Setting the mean nearest-neighbour distance of V4Zn5 (I4/mmm) by adjusting the biaxial strain in the (001) plane

Problem: find the biaxial strain in the (001) plane for which the mean nearest-neighbour distance of V4Zn5 (I4/mmm) is 2.5319 Å, within 0.0004 Å. Method: calculations with PBEsol, carried out in GPAW. The available settings are -1.6, -0.8, 0, +0.8 and +1.6 %, and no other values can be run.

Starting at 0 %, we obtain 2.5351 Å.

The value lies above the target, but from one run we cannot tell which way to move. A run at −1.6 % gives 2.5412 Å.

A linear estimate based on the last two runs gives about +0.84 %. Running at the nearest setting, +0.8 %, yields 2.5326 Å.

The last step went the right way but not far enough, so the next run is at +1.6 %, further on. It gives 2.5316 Å.

This meets the target of 2.5319 Å within the tolerance, and the search ends.